Objective: a minimum optical phonon frequency of 771.68 cm⁻¹ ± 4.00 cm⁻¹ for CaH2 (fluorite), reached by adjusting the pressure. Method: PET-OMat-S+D3(BJ), run in UPET 0.3.1. The available settings are limited to 0, 1.5, 3 and 4.5 GPa, and no runs are possible in between.

Run 1 at 4.5 GPa: 806.34 cm⁻¹. Setting 1.5 GPa was chosen next. The first run, at the end of the available range, had given a value above the target, which leaves only settings on one side. The run with 1.5 GPa gives 751.60 cm⁻¹.

By a linear estimate the target lies at about 2.6 GPa. The nearest setting, 3 GPa, is run next and gives 771.01 cm⁻¹. That meets the target of 771.68 cm⁻¹ within the set tolerance, so no further runs are needed.